Searching among crystals that contain silicon for a wanted effective electron mass

The task is to find, among 11 crystals that contain silicon, one whose effective electron mass is 0.361 mₑ, within 0.020 mₑ. Candidates are calculated one after another with GLLB-SC in GPAW. The crystal structures had been relaxed with HSE06 before these calculations. The candidates and their minimum direct gap, as found in earlier calculations, are these:

\begin{tabular}{lrr}
\hline
candidate & structure & minimum direct gap (eV) \\
\hline
SiO2 & C222\_1 & 10.122 \\
SiO2 & I-42d & 10.298 \\
SiO2 & P6\_3/mmc & 10.178 \\
MgSiO3 & R-3 & 10.099 \\
CdSiP2 & I-42d & 2.370 \\
Cd2SiSnP4 & I-4 & 2.175 \\
SiGeO4 & I-4 & 8.559 \\
Si3Ge3N8 & C2 & 4.985 \\
Li8SiSnO8 & Amm2 & 6.465 \\
SiGe & P-6m2 & 1.093 \\
Ca2SiO4 & I4/mmm & 8.725 \\
\hline
\end{tabular}

For crystals that contain silicon, earlier results show that the effective electron mass is mostly larger where the minimum direct gap is larger. We let this guide the search.

The first candidate is Ca2SiO4, with an effective electron mass of 0.697 mₑ.

The value is above the target. A smaller minimum direct gap is therefore sought, and CdSiP2 (2.370 eV) is calculated next, giving 0.364 mₑ.

The result is close enough to 0.361 mₑ, so we have found the crystal we were after.